Using PBE in GPAW, we calculate the net spin moment per atom of 11 crystals that contain cobalt, one at a time, until we find one at 0.99 μB within 0.07 μB.

The table below gives the density of states near the Fermi level for each candidate, taken from earlier calculations.

```
candidate      structure  DOS within 0.2 eV of the Fermi level (states/eV per atom)
MnCoS       half-Heusler                                                       0.71
CoNiO2              R-3m                                                       0.66
Co2NiSn2S2          C2/m                                                       0.55
Nb2FeCoS2             Pm                                                       0.87
LaCo5             P6/mmm                                                       1.65
CrCoF4              Cmmm                                                       0.63
CoRu2Sn          Heusler                                                       1.55
CoRh           NiAs type                                                       1.37
Fe7Co               C2/m                                                       0.81
Li2CrCoP2          P-4m2                                                       0.32
FeCo             WC type                                                       1.49
```

When choosing among crystals that contain cobalt, it helps that a higher density of states near the Fermi level has mostly gone with a larger net spin moment per atom in earlier results for such crystals. We let this guide the search.

1. First up is Co2NiSn2S2. Its net spin moment per atom is 0.23 μB.
2. Too low. The next candidate should have a higher density of states near the Fermi level, so we pick Nb2FeCoS2, with 0.87 states/eV per atom, and get 0.52 μB.
3. From a straight line through the previous two results, the target should sit at a density of states near the Fermi level near 1.39 states/eV per atom. The best match left is CoRh, whose density of states near the Fermi level is 1.37 states/eV per atom, and it gives 1.26 μB.

At this point the search has run out of candidates. Based on what we have computed and on the rule we followed, a crystal with a density of states near the Fermi level between 0.87 states/eV per atom and 1.37 states/eV per atom is what we need, yet no untried candidate has one. Of everything computed in three runs, CoRh came closest with 1.26 μB.